The question is at which biaxial strain in the plane normal to [001] the volume per atom of Ge (diamond) reaches 23.01 Å³, within 0.04 Å³. Calculations with r2SCAN in the unnamed code answer it. The set of accessible settings is limited to 0, +0.5, +1, +1.5 and +2.5 %.

The search starts at +2.5 %. The result is 23.58 Å³. Status: the value is too high. Known relation: stretching a crystal usually gives it more volume. Next setting: +1.5 %. Result: 23.29 Å³.

A linear estimate from the last two runs gives about +0.53 %. The closest setting available is +0.5 %. The run there gives 22.99 Å³. The tolerance is met. The search concludes with three runs in total.